# A crystal among crystals that contain vanadium with the target maximum zone-centre phonon frequency without LO shift

My goal was to find, among 11 crystals that contain vanadium, one whose maximum zone-centre phonon frequency without LO shift comes to 357.54 cm⁻¹ within 10.00 cm⁻¹. I ran MACE-MPA-0 calculations in MACE 0.3.16 for one candidate at a time.

Here is the bulk modulus for each candidate, taken from earlier calculations:

```
candidate           bulk modulus (GPa)
V5P4Br4 (Cm)                     27.44
Ti2NbVN4 (R3m)                  253.70
TiVCo2Si2 (Pmn2_1)              191.72
Ta5V3N8 (Amm2)                  296.94
Nb2V2MoC5 (R-3m)                322.89
VMnP (P4/nmm)                   179.15
Li2VSe2 (P-4m2)                  27.55
TiVN2 (P-3m1)                   299.30
VAl3O6 (R3)                     218.92
VPdPt2Si2Ge2 (Pm)               150.04
V5Ni4Pt4Ge3 (Pm)                165.40
```

Among crystals that contain vanadium, a higher bulk modulus has mostly gone with a higher maximum zone-centre phonon frequency without LO shift in earlier results. I let that steer which candidate to try.

First up was Nb2V2MoC5, at 628.68 cm⁻¹. That was too high. I tried VPdPt2Si2Ge2 next, with a bulk modulus of 150.04 GPa, which is lower, and found 320.11 cm⁻¹. A straight line through the last two results puts the target at a bulk modulus of about 171.01 GPa. Of the crystals left, V5Ni4Pt4Ge3 comes nearest (165.40 GPa), and it gave 254.70 cm⁻¹. This didn't follow the rule: V5Ni4Pt4Ge3 took me further from the target. Evidently bulk modulus doesn't decide everything, so I continued. As the last result was too low, the search moved to a higher bulk modulus and took VAl3O6 (218.92 GPa), giving 674.87 cm⁻¹. Following a straight line through the last two results, the target lies at a bulk modulus of about 178.50 GPa. The nearest crystal left is VMnP (179.15 GPa), and its result was 360.14 cm⁻¹. So this is the crystal I was looking for, and I stopped after five runs.